## Adjusting the pressure to reach a target maximum zone-centre phonon frequency without LO shift in Sn (diamond)

Here it is shown how the pressure can be found at which the maximum zone-centre phonon frequency without LO shift of Sn (diamond) equals 238 cm⁻¹ to within 1 cm⁻¹. Each run is a calculation with GFN1-xTB in tblite 0.8.0. Calculations can be run only at the following settings: 0, 1.5, 3 and 6 GPa.

To begin with, a calculation is made at 0 GPa. It gives 214 cm⁻¹. The first run was made at an end of the range, and the value obtained was too low. Only the settings on one side therefore remain, so 1.5 GPa is tried next. It gives 220 cm⁻¹. A linear estimate from the last two runs puts the target at about 6.0 GPa. Since the nearest setting that can be used is 6 GPa, the next run is made there. It gives 238 cm⁻¹. The required accuracy has been reached, and the search is finished with three runs.